Target: a lattice parameter a of 5.6432 Å ± 0.0040 Å for Hf3CN2 (P2_1/m). Parameter varied: share of Hf replaced by Zr. Method: PET-OMat-S, UPET. Only the settings 0, 33.3, 50, 83.3 and 100 % are available for the calculations.

The first run is made at 100 % and gives 5.6782 Å. The first run used an end setting of the range and its result was too high, so only settings on one side remain. The next is 50 %, which gives 5.6418 Å. The value is within the tolerance, which ends the search after two runs.